Sought: a crystal among 11 crystals of space group Cm whose maximum zone-centre phonon frequency without LO shift is 896 cm⁻¹, within 10 cm⁻¹. The maximum zone-centre phonon frequency without LO shift is obtained with PET-OMAD-S+D3(BJ) in UPET, for one candidate at a time. The candidates are listed below together with their known mean atomic mass.

```
candidate,mean atomic mass (u)
In6SbAsP4,84.1
AlGaInSb3,96.1
Si5SnC6,27.6
Al4Ga2AsP5,39.8
Al6SbAsP4,40.2
Al5GaAs2P4,39.9
KYCd2Cl8,53.0
Ga6SbAsP4,61.6
Ga5SbAs2P2,68.2
Al5GaP4N2,29.7
YSc3InN5,40.9
```

The choice was guided by earlier results for crystals of space group Cm, in which the maximum zone-centre phonon frequency without LO shift is mostly lower where the mean atomic mass is higher.

First, Al5GaP4N2 is calculated, giving a maximum zone-centre phonon frequency without LO shift of 675 cm⁻¹.

With the result too low, Si5SnC6 is taken next, as its mean atomic mass of 27.6 u is lower. It gives 895 cm⁻¹.

The target of 896 cm⁻¹ is matched within the tolerance by this crystal, and the search was closed after two runs.